**Finding the biaxial strain in the (111) plane that gives Mg3ZnTe4 (P-43m) a chosen strain normal to the plane**

At which biaxial strain in the (111) plane does the strain normal to the plane of Mg3ZnTe4 (P-43m) reach 0.714 %, to within 0.100 %? Calculations with PBE in VASP answer the question. The available runs cover -2, -1, +1 and +2 % and nothing in between.

The first run, at +1 %, gives -0.749 %. It is known that a crystal that is stretched in a plane usually gets thinner across it. With the current value too low, the search moves to -2 % and obtains 1.517 %. A linear estimate from the last two results points to about -0.9 %. We run the nearest available setting, -1 %, and get 0.752 %. The value meets the target of 0.714 % within the tolerance. The search is complete after three runs.